We screen 8 crystals of space group P-6m2 for a maximum zone-centre phonon frequency without LO shift of 350 cm⁻¹, allowing 7 cm⁻¹, with sequential rVV10 calculations in the unnamed plane-wave code.

For each candidate, the mean nearest-neighbour distance is known from earlier calculations, as the following table shows.

```
candidate  mean nearest-neighbour distance (Å)
W3MoO8                                    2.06
TaWTe4                                    2.80
HfMoS4                                    2.51
ReSeS                                     2.49
WMoS4                                     2.44
WMoSe4                                    2.57
WMoTe4                                    2.77
TiWTe2S2                                  2.64
```

The choice of candidates follows a trend seen in earlier results for crystals of space group P-6m2. In these, a larger mean nearest-neighbour distance usually comes with a lower maximum zone-centre phonon frequency without LO shift.

The search begins with WMoS4, which yields 444 cm⁻¹.

The result lies above the target, which points to WMoSe4 with its larger mean nearest-neighbour distance of 2.57 Å. It yields 330 cm⁻¹.

A straight line through the last two results puts the target at a mean nearest-neighbour distance of about 2.55 Å. Of the remaining candidates, HfMoS4 comes closest (2.51 Å) and gives 406 cm⁻¹.

The search does not yield a crystal. By the guiding rule and the computed results, a suitable crystal has a mean nearest-neighbour distance above 2.51 Å and below 2.57 Å. None of the candidates left untried meets this condition. The nearest value among the results belongs to WMoSe4 and amounts to 330 cm⁻¹.